## Selecting from crystals that contain magnesium by formation energy

The question here is which of the 16 crystals that contain magnesium comes to a formation energy of −1.8760 eV/atom, to within 0.1000 eV/atom. Calculations are done one candidate at a time, with PBEsol in the unnamed code.

Earlier calculations give the following values of mean nearest-neighbour distance for the candidates:

| candidate | structure | mean nearest-neighbour distance (Å) |
|---|---|---|
| Sr2Mg3CdBi2Sb2 | Cm | 2.9838 |
| MgCdGe | half-Heusler | 2.7659 |
| Mg2C3 | C2/m | 1.6905 |
| MgAl2O4 | R3m | 1.8677 |
| Mg2Ge3 | C2/m | 2.8610 |
| MgZnS2 | R3m | 2.3585 |
| MgCd5O6 | P31m | 2.0964 |
| MgSO4 | Cmcm | 1.5692 |
| Mg2AlGa3O8 | Cm | 1.9127 |
| MgZnSe2 | R3m | 2.4799 |
| MgF2 | rutile | 1.9904 |
| MgGa2O4 | R3m | 1.9353 |
| Sr2MgCd3Bi2Sb2 | Cm | 2.9849 |
| MgAlGaO4 | Cm | 1.9006 |
| Mg2ZnCdO4 | P3m1 | 1.9927 |
| MgCdO2 | P4/nmm | 2.1214 |

For crystals that contain magnesium, earlier results link a larger mean nearest-neighbour distance to a higher formation energy in most cases, so candidates were chosen with this in mind.

MgAl2O4 is calculated first and gives −2.9928 eV/atom.

Too low. Moving to a larger mean nearest-neighbour distance, the search takes MgZnS2, at 2.3585 Å, which returns −1.1101 eV/atom.

Taking the last two results as points on a straight line places the target at a mean nearest-neighbour distance near 2.1588 Å. With 2.1214 Å, MgCdO2 is the nearest remaining candidate. It gives −1.8363 eV/atom.

The result lies within the tolerance, which makes this the crystal being looked for.